To find which of 12 crystals of the NiAs type reaches a transverse speed of sound of 5.514 km/s (within 0.100 km/s), I ran PET-OMAD-S in UPET on one candidate after another. For each candidate, the volume per atom is known from earlier calculations and is shown below.

```
candidate,volume per atom (Å³)
SiSn,22.14
CoBi,17.98
CoSb,16.26
NiS,12.74
TiO,9.31
PdSb,20.17
SiGe,17.59
PtBi,22.58
AlRh,13.83
MoP,14.08
InAs,23.04
AlSb,23.07
```

Earlier results for crystals of the NiAs type suggest that the transverse speed of sound is mostly lower when the volume per atom is larger. That guided my choice.

I began with CoSb. Its transverse speed of sound comes out at 2.737 km/s.

The value is too low, so TiO is tried next for its smaller volume per atom of 9.31 Å³. It gives 5.556 km/s.

So this is the crystal I was looking for.